Calculations with CHGNet 0.3.0 in the chgnet package are used to determine the biaxial strain in the (001) plane at which Cd2TeSe (P-4m2) has a maximum zone-centre phonon frequency without LO shift of 138.43 cm⁻¹, within 0.80 cm⁻¹. Calculations are available only at -4.5, -3, -1.5 and 0 %, so the question can be answered only for these settings.

At 0 %, the initial calculation yields 127.23 cm⁻¹. Because the opening run at the extreme end of the range already produced a value below the target, the search could move in one direction only. At −3 % the result was 138.69 cm⁻¹. The result is close enough to the target value of 138.43 cm⁻¹, so the search ends after two runs.